**Which share of Cl replaced by I gives LiCl (rock salt) the volume per atom we want?**

I want the volume per atom of LiCl (rock salt) to come to 19.8 Å³, within 0.5 Å³, and I search for the share of Cl replaced by I that achieves this with PBE calculations in VASP 6.6.1. For this exercise, runs are possible at 0, 25, 50, 75 and 100 % only.

I begin with 100 %, which yields 27.2 Å³. Too high on the first run, at a setting that cannot be pushed further: so the remaining candidates all lie on one side. The next run uses 75 % and gives 25.1 Å³. I moved in the right direction but fell short, so the next run is at 25 %, further on. It gives 20.0 Å³. Close enough: the search finishes here, after three runs in total.

All runs from this section appear in the table below, in the same order as I made them.

```
share replaced (%)  volume per atom (Å³)
100                                 27.2
75                                  25.1
25                                  20.0
```